Which of 15 crystals of space group Cmmm that contain germanium has a maximum zone-centre phonon frequency without LO shift of 385 cm⁻¹, within 20 cm⁻¹? The maximum zone-centre phonon frequency without LO shift was calculated for one candidate at a time with PET-OMat-S in UPET 0.3.1.

For each candidate, the bulk modulus has already been calculated. These values are collected below.

| candidate | bulk modulus (GPa) |
|---|---|
| MnGeO4 | 201.0 |
| VGeO4 | 213.2 |
| Mn3Co2RuGe6 | 144.4 |
| Fe9Pt2Ge | 141.1 |
| GeSnO4 | 185.5 |
| Mn3Co2PtGe6 | 146.4 |
| Ge3SnSe4 | 54.4 |
| Ge4SeS3 | 60.1 |
| GeTeO4 | 161.8 |
| Mn3Co2NiGe6 | 145.7 |
| ZrGeO4 | 196.2 |
| SiGeO4 | 230.2 |
| CdAuGe8 | 56.9 |
| VWSi2Ge2 | 169.8 |
| HfGeO4 | 205.6 |

In earlier results for crystals of space group Cmmm that contain germanium, crystals with a higher bulk modulus have mostly shown a higher maximum zone-centre phonon frequency without LO shift. This observation is used to choose among the candidates. For Ge4SeS3, the first candidate, the calculated maximum zone-centre phonon frequency without LO shift is 208 cm⁻¹. The value lies below the target. Fe9Pt2Ge, whose bulk modulus is higher at 141.1 GPa, is therefore calculated next and gives 270 cm⁻¹. As the result falls short of the target, the search moves to a higher bulk modulus. The next candidate, VWSi2Ge2 (169.8 GPa), yields 375 cm⁻¹. This crystal meets the target within the tolerance and is the one sought.